At which biaxial strain in the (0001) plane does TiO2 (P3_221) have a strain normal to the plane of 1.857 %, within 0.200 %? The calculations below, done with LAK in VASP, answer this. We can only run the calculations at -1.6, -0.8, +0.8 and +1.6 %.

The first run, at -0.8 %, gives 1.011 %. The value so far is too low. Since a crystal that is stretched in a plane usually gets thinner across it, the next run was -1.6 %, which gave 1.961 %. The result is within the tolerance. The search is finished after two runs. Interpolated between the runs, the value 1.857 % falls at about -1.512 %.